Using PET-OMat-S+D3(BJ) in UPET 0.3.1, we look for the pressure that brings the density of Zr2Hf2SeS7 (Cm) to 5.38 g/cm³, allowing a tolerance of 0.04 g/cm³. It should be kept in mind that the calculations were restricted to 0, 2, 4 and 8 GPa.

The search opens with a run at 4 GPa, which gives 5.57 g/cm³.

The current value is too high, and the physics offers a clear guide here: pressure raises the density. Following this, the search turns to 2 GPa, where the value is 5.37 g/cm³.

This meets the target of 5.38 g/cm³ within the tolerance, which concludes the search after two runs.